Our target is a uniaxial stress of 6.3 GPa for Si2GeC5 (Cm), within 1.0 GPa, and the setting to vary is the strain along [100] under uniaxial stress. Each run is an r2SCAN calculation in VASP. Any answer has to come from a short list, since runs are available at -2, -1, +1 and +2 % and nowhere in between.

Starting at -1 %, we obtain -6.2 GPa.
At this point the value is too low. It is well established that more stretching needs more tensile stress, so +2 % is the sensible next step. It gives 11.5 GPa.
On a straight line through the last two points, the target falls at about +1.1 %. The closest setting we can use is +1 %, and it yields 5.9 GPa.
This falls within the tolerance of the target, and the search ends after three runs.